Searching single layers for a target effective hole mass

For 12 single layers, the question is which one has an effective hole mass of 0.27 mₑ, give or take 0.06 mₑ. The effective hole mass of each candidate is calculated in turn with LDA in GPAW. Before these calculations, the crystal structures had been relaxed with rev-vdW-DF2.

For each candidate, the band gap is already known from earlier calculations:

| candidate | band gap (eV) |
|---|---|
| Sn2TeSe | 0.41 |
| PbI2 | 2.49 |
| Sn2SbS2I3 | 1.08 |
| Sc2Ge2S5 | 0.99 |
| ScGe2SbSe5 | 0.73 |
| MoS2 | 1.73 |
| ZnSnTe2 | 1.01 |
| BN | 4.48 |
| As4Te3S3 | 0.94 |
| BiIO | 1.42 |
| Ge2Sn2Se3S | 0.78 |
| GeSiO3 | 4.22 |

Earlier results for single layers show that those with a larger band gap mostly have a larger effective hole mass. This guides the choice of candidates.

1. First in line is GeSiO3, with an effective hole mass of 1.61 mₑ.
2. With the result too high, MoS2 follows, having a smaller band gap of 1.73 eV. It gives 0.58 mₑ.
3. By a linear estimate from the last two results, the target corresponds to a band gap of about 0.98 eV. Among those left, Sc2Ge2S5 is nearest with 0.99 eV. It gives 1.39 mₑ.
4. The result for Sc2Ge2S5 moved away from the target, against the rule of thumb, so band gap is not all that counts. The search goes on. With the result too high, Sn2TeSe follows, having a smaller band gap of 0.41 eV. It gives 0.10 mₑ.
5. The last two results, joined by a straight line, point to a band gap near 0.49 eV. Next is ScGe2SbSe5, whose band gap of 0.73 eV is the closest remaining. The result is 0.26 mₑ.

With this result, the search has found its crystal.